Using VASP with optB86b-vdW, we search for the biaxial strain in the (0001) plane that gives Al2PN (R3m) a strain normal to the plane of 0.8 %, accepting any result within 0.1 % of this value. Runs are available at -1.5, -0.75, +0.75 and +1.5 % and at no other setting.

The first run, at +0.75 %, gives −0.3 %. As the current result is too low and a crystal that is stretched in a plane usually gets thinner across it, the search continues on the side this indicates, with −1.5 %. That run gives 0.7 %. This lies within the tolerance around the target of 0.8 %, so the search ends here after two runs.